## Screening crystals that contain copper for a target formation energy

Which of 10 crystals that contain copper has a formation energy of −2.22 eV/atom? A deviation of up to 0.06 eV/atom is accepted. The formation energy is computed with MACE-MPA-0 in MACE 0.3.16, for one crystal after another. The table below gives the known mean nearest-neighbour distance of each candidate. The values are taken from earlier calculations.

```
candidate          mean nearest-neighbour distance (Å)
Co3Cu2Pt3 (R3m)                                   2.56
YAl2Cu3O6 (C2/m)                                  1.91
CdCu2SnO4 (P-31m)                                 1.94
CuSbTe2 (R-3m)                                    2.90
Be3CuS4 (P-43m)                                   2.14
Fe5CuSe6 (R-3)                                    2.50
Cd2CuO3 (Immm)                                    2.07
NiCu5 (R-3m)                                      2.39
NiCu4 (C2/m)                                      2.53
Zn7CuO8 (Amm2)                                    1.99
```

The choice of candidates is guided by earlier results for crystals that contain copper. In these, the formation energy is mostly higher when the mean nearest-neighbour distance is larger.

Be3CuS4 is calculated first. It gives −0.78 eV/atom. The target is lower than this result. The next choice is YAl2Cu3O6, whose mean nearest-neighbour distance is smaller, at 1.91 Å. It gives −2.24 eV/atom. Its result matches the target of −2.22 eV/atom within the tolerance. This crystal is the one sought.